I look among 12 crystals that contain tantalum for one with a density of states near the Fermi level of 0.232 states/eV per atom, to within 0.020 states/eV per atom. Each candidate is calculated in turn with PBE in CP2K.

From earlier calculations I already have the mean nearest-neighbour distance of each candidate:

| candidate | mean nearest-neighbour distance (Å) |
|---|---|
| TiTaSi2 (Pmm2) | 2.6019 |
| TaNbV3Mn (R3m) | 2.6064 |
| TaNiSi2Ge2 (F222) | 2.7024 |
| TaFePb2O6 (Pmm2) | 2.0454 |
| HfTaCN (R3m) | 2.2257 |
| TaVMoP3 (P-6) | 2.4403 |
| TaWMoP3 (R3) | 2.4825 |
| TaNbC2 (Cm) | 2.2530 |
| TaNbSiC (P4/mmm) | 2.4037 |
| Ta2Nb2CN3 (C2/m) | 2.2015 |
| Hf2TaNiSi4 (Pm) | 2.4699 |
| TiTaGe2 (P4/mmm) | 2.7976 |

Among crystals that contain tantalum, a larger mean nearest-neighbour distance has mostly gone with a higher density of states near the Fermi level in earlier results, so I let the mean nearest-neighbour distance guide my choice. I begin with TaWMoP3 and get 0.501 states/eV per atom. Too high. I switch to a smaller mean nearest-neighbour distance, choosing Ta2Nb2CN3 at 2.2015 Å: 0.314 states/eV per atom. A straight line through the last two results puts the target at a mean nearest-neighbour distance of about 2.0783 Å. Of the candidates left, TaFePb2O6 is nearest (2.0454 Å), and it gives 0.157 states/eV per atom. No match found. I made three runs in total. The data so far and the search rule suggest the crystal should have a mean nearest-neighbour distance from 2.0454 Å to 2.2015 Å, but every candidate left untried falls outside that range. The closest was TaFePb2O6 (0.157 states/eV per atom).